GaAs (zinc blende): finding the right biaxial strain in the (110) plane for a target density

What biaxial strain in the (110) plane puts the density of GaAs (zinc blende) at 5.315 g/cm³? Within 0.010 g/cm³ is good enough. We try settings one by one with Tersoff in LAMMPS. We can't pick any setting we like. We can run at -2, -1, 0, +1 and +2 %, and only there.

First run: -2 %. Result: 5.443 g/cm³. The last value was too high. We know stretching a crystal usually lowers its density. That tells us the side to search. -1 % is next, and it gives 5.383 g/cm³. Put a straight line through those two points. The target sits at roughly +0.1 %. We run 0 %, the nearest setting, and get 5.319 g/cm³. That is close enough to 5.315 g/cm³. The search is done after three runs.